Among 13 crystals that contain oxygen, we seek one with a transverse speed of sound of 1.897 km/s (within 0.050 km/s). Candidates are calculated singly, with SevenNet-0 in SevenNet 0.13.0, until one meets this.

The table below gives the mean atomic mass of each candidate, which is known in advance.

<table>
<tr><th>candidate</th><th>mean atomic mass (u)</th></tr>
<tr><td>ZrHf2NbO8 (P-42m)</td><td>56</td></tr>
<tr><td>Mg3Cd5O8 (Pm)</td><td>48</td></tr>
<tr><td>Na2ZnGeO4 (C222_1)</td><td>31</td></tr>
<tr><td>LiInO (P4/mmm)</td><td>46</td></tr>
<tr><td>Cs3KP2O6F2 (Pmn2_1)</td><td>45</td></tr>
<tr><td>Ba3Ru2O7 (I4/mmm)</td><td>61</td></tr>
<tr><td>Sc2FeRuO6 (R3)</td><td>34</td></tr>
<tr><td>Sr2ZrPbO6 (P4mm)</td><td>57</td></tr>
<tr><td>Ca2IrSnO6 (P4/mmm)</td><td>49</td></tr>
<tr><td>Zn3CdO4 (P-43m)</td><td>47</td></tr>
<tr><td>Ta2CO (P-6m2)</td><td>97</td></tr>
<tr><td>SiCO4 (P2)</td><td>17</td></tr>
<tr><td>Sc2Al3InCd3O12 (Cm)</td><td>39</td></tr>
</table>

Earlier results for crystals that contain oxygen show that those with a higher mean atomic mass mostly have a lower transverse speed of sound. This guides the choice of the next candidate.

We start with Ca2IrSnO6. Its transverse speed of sound is 2.867 km/s.

Since the value exceeds the target, the next candidate should have a higher mean atomic mass. This is Sr2ZrPbO6, at 57 u, which yields 2.416 km/s.

Assuming a straight line through the last two results gives an estimated mean atomic mass of 66 u. Of the candidates still open, Ba3Ru2O7, with 61 u, is closest. It gives 2.403 km/s.

As the result lies above the target, the next choice is Ta2CO, with a higher mean atomic mass of 97 u. It gives 1.924 km/s.

That matches the target, 1.897 km/s, and the search ends here.